At which pressure does the volume per atom of AlB2P3 (Cmcm) reach 16.973 Å³, within 0.100 Å³? Calculations with rev-vdW-DF2 in VASP are used to find out. Results can be obtained at 0, 1, 2 and 3 GPa, but not at intermediate settings.

A first calculation at 0 GPa yields 17.904 Å³. It is established that pressure lowers the volume per atom. With the value so far too high, the search continues at 2 GPa. The result is 16.764 Å³.

The results at 0 GPa and 2 GPa bracket the target, so the next run is at 1 GPa, between them. It yields 17.258 Å³. No setting meets the tolerance. The target of 16.973 Å³ lies between the results for 1 GPa and 2 GPa, which are neighbouring settings, but neither result is close enough. The closer is 2 GPa, with 16.764 Å³. A straight line between the two results reaches the target at about 1.6 GPa.